To find the biaxial strain in the (11-20) plane that brings the density of LiF (wurtzite) to 2.194 g/cm³ (within 0.004 g/cm³), a series of PBEsol calculations was run in VASP. Runs are available only at -2, -1, 0, +1 and +2 %.

Run 1 was made at +1 % and gave 2.138 g/cm³. At this stage the value is too low. Given that stretching a crystal usually lowers its density, −1 % is the setting to try. It returns 2.178 g/cm³. Drawing a straight line through the last two results puts the target near −1.8 %. At −2 %, the nearest setting available, the result is 2.196 g/cm³. That is within tolerance of the target, so the search stops here.